Question: which of 12 point defects in crystals that contain aluminium has a change in volume per atom of 2.01 %, within 0.10 %? Change in volume per atom was calculated one candidate at a time with HSE12s in the unnamed plane-wave code.

For reference, here is the distance to the site's neighbours of every candidate, taken from earlier calculations:

| candidate | crystal structure | defect | mean distance to neighbours (Å) |
|---|---|---|---|
| Al3Cu2 | P-3m1 | Ge-doped, cell of 30 atoms | 2.553 |
| TaAlCo2 | Heusler | Ir-doped, cell of 32 atoms | 2.649 |
| Ti4AlRu5 | P4/mmm | 12.5% Hf | 2.847 |
| TiAlCu2 | Heusler | Nb-doped, cell of 32 atoms | 2.654 |
| Sr3NbAl2O9 | P-3m1 | 16.7% La | 2.698 |
| AlCuPt2 | P4/mmm | Au-doped, cell of 32 atoms | 2.761 |
| Al3InBAs5 | R3m | Ga-doped, cell of 40 atoms | 2.416 |
| Nb2AlC | P6_3/mmc | 12.5% Cd | 3.009 |
| AlN | wurtzite | Ni-doped, cell of 72 atoms | 1.922 |
| NbAlRu2 | Heusler | Ge-doped, cell of 32 atoms | 2.644 |
| AlPd | CsCl type | Ni-doped, cell of 32 atoms | 2.558 |
| Al2Pt | antifluorite | Ir-doped, cell of 24 atoms | 2.518 |

Earlier results for point defects in crystals that contain aluminium show that those with a larger distance to the site's neighbours mostly have a larger change in volume per atom. That guides the choice here. Starting with Ge-doped Al3Cu2, the change in volume per atom comes out as 1.08 %. Too low, so next a crystal with a larger distance to the site's neighbours: Ti4AlRu5 with 12.5% Hf (2.847 Å), which gives 1.94 %. That is close enough to 2.01 % to be within the tolerance, so this crystal is the one sought.